At which biaxial strain in the (001) plane does the density of Si3GeC4 (Pmm2) come to 3.822 g/cm³, within 0.010 g/cm³? The question was answered with r2SCAN+rVV10 calculations carried out in VASP. Runs are available at -3, -2, -1 and 0 % and at no other settings, which means the setting in question can only be one of these.

A first calculation at -3 % yields 3.978 g/cm³. It is known that stretching a crystal usually lowers its density. With the current value too high, this pointed the search toward -1 %, and the run there gave 3.829 g/cm³. With 3.829 g/cm³ at -1 %, the target of 3.822 g/cm³ is met, after two runs in total.